The task: find the biaxial strain in the (010) plane that gives TaNbAl2O8 (Cm) a mean nearest-neighbour distance of 1.850 Å, within 0.002 Å. We use PBE in CP2K. The available runs use -2.4, -1.2, 0, +1.2 and +2.4 %, and nothing lies in between.

At +2.4 %, the first calculation yields 1.884 Å. At this point the value is too high. The next run uses +1.2 %, because stretching a crystal usually moves its atoms apart, and it gives 1.880 Å. The value moves toward the target without reaching it. A run further on, at -1.2 %, returns 1.864 Å. From a straight line through the last two points, the target lies at about -3.3 %. The nearest setting, -2.4 %, gives 1.850 Å. The search ends here, since the result matches 1.850 Å within the tolerance.